Question: at which pressure does the lattice parameter c of Al2FeRu (P4/mmm) reach 5.8312 Å, within 0.0030 Å? Answered by calculations with PBE in VASP 6.6.1. Only the settings 0, 2, 4 and 6 GPa are available for calculation.

Run 1 (0 GPa): 5.8704 Å. The value is too high. Given that pressure usually shortens the lattice parameters, the appropriate next setting is 4 GPa. The run with 4 GPa gives 5.8328 Å. This is within the tolerance, and the search ends.